The question here is at which biaxial strain in the (10-10) plane the density of MoSiC2 (P3m1) reaches 5.237 g/cm³, within 0.010 g/cm³. Calculations with PET-MAD-S 1.6 in UPET answer it. Since the calculations can only be done at 0, +1, +2 and +3 %, the question really comes down to which of these settings gets closest.

Starting at 0 %, the value is 5.304 g/cm³. The current result is too high, and stretching a crystal usually lowers its density. Putting those two together, the next setting to try was +2 %. It gave 5.172 g/cm³. A straight line through the last two runs reaches the target at about +1.0 %. The nearest setting available is +1 %, which gives 5.240 g/cm³. This is close enough to the target of 5.237 g/cm³, and the search ends after three runs.